### Screening crystals that contain tin by band gap

The band gap should be 1.768 eV, within 0.070 eV. Candidates: 13 crystals that contain tin, calculated in turn with vdW-DF2 in SIESTA. All geometries come from a prior relaxation with PBE.

Candidates with their known mean atomic mass:

```
candidate,structure,mean atomic mass (u)
BaSnS3,Imma,70.4
HfTi2Ni3Sn3,Imm2,89.6
BaSnO3,Imma,60.8
NiAuSn8,C222,120.5
WSnO5,Pmn2_1,54.6
La2SnO4,I4/mmm,65.8
BaSnN3,cubic perovskite,59.6
Cs2SnI4Br2,I4/mmm,116.9
Mg3ZnSi2Sn2N8,C2,34.0
InNiAuSn,P3m1,122.3
Zn2SiSnN4,I-4,41.7
MgSnN2,P3m1,42.8
GeSnS2,Cm,63.9
```

The choice of candidates follows a trend seen earlier for crystals that contain tin. Those with a higher mean atomic mass mostly have a smaller band gap. The first candidate is Mg3ZnSi2Sn2N8. Its band gap comes out as 2.128 eV. Too high. MgSnN2, whose mean atomic mass is 42.8 u, is higher in mean atomic mass and gives 0.000 eV. A linear estimate puts the target at a mean atomic mass of about 35.5 u. Zn2SiSnN4 comes nearest with 41.7 u and yields 1.664 eV. The search ended without a match. Based on the results so far and the search rule, the wanted crystal should have a mean atomic mass between 34.0 u and 41.7 u, but none of the untried candidates falls in that range. The closest result was that of Zn2SiSnN4, at 1.664 eV.